**A search among crystals that contain nitrogen for a wanted value of band gap**

To find a band gap of 2.488 eV, within 0.200 eV, among 16 crystals that contain nitrogen, I ran r2SCAN calculations in GPAW 26.7.0 for one candidate after another. The geometries used here come from an earlier relaxation with PBE.

For guidance, the table gives the known mean atomic mass of every candidate.

\begin{tabular}{lr}
\hline
candidate & mean atomic mass (u) \\
\hline
Ga3AlN4 (P3m1) & 37 \\
SiGeN2O (Cc) & 29 \\
Fe2CoRhN (P4/mmm) & 58 \\
YAl3N4 (P3m1) & 28 \\
YAlN2 (P3m1) & 36 \\
RbScFeN2 (P-4m2) & 43 \\
SiGeN2O (Cm) & 29 \\
CdSiN2 (R3m) & 42 \\
GaAlN2 (Pmn2\_1) & 31 \\
HfGe2N4 (R3m) & 54 \\
CdSiN2 (P-6m2) & 42 \\
Y2ScAlN4 (Pmm2) & 38 \\
GaAl3N4 (Cm) & 26 \\
AlCu2IN2 (I-4m2) & 51 \\
AlGa5N6 (Cm) & 38 \\
AlGaSb2N4 (Pm) & 50 \\
\hline
\end{tabular}

The choice of the next candidate is guided by earlier results for crystals that contain nitrogen, in which a higher mean atomic mass mostly coincided with a smaller band gap. The calculation for SiGeN2O (Cm), the first candidate, gives 3.957 eV. The value is too high. Moving to a higher mean atomic mass, the next candidate was Y2ScAlN4, with 38 u, and it gave 1.164 eV. A linear estimate from the last two results points to a mean atomic mass near 34 u. The closest remaining candidate is YAlN2, at 36 u, which gives 2.357 eV. This crystal is accordingly the one that was being looked for, and no further candidates need to be examined.